The aim was to find the biaxial strain in the plane normal to [001] for which the pressure of Cu3N (Pm-3m) equals -4.3 GPa within 0.2 GPa. All runs used PBEsol in the unnamed plane-wave code. Calculations are available only at the following settings: +0.6, +1.8, +2.4 and +3 %.

We began at +1.8 %, which yields -3.4 GPa. It is known that stretching a crystal lowers the pressure in it. As the value so far was too high, the search moved to +3 %, where the result was -5.2 GPa. A straight line through the last two runs reaches the target at about +2.40 %. The nearest available setting, +2.4 %, gives -4.3 GPa. The tolerance is thus satisfied, and the search terminates after three runs.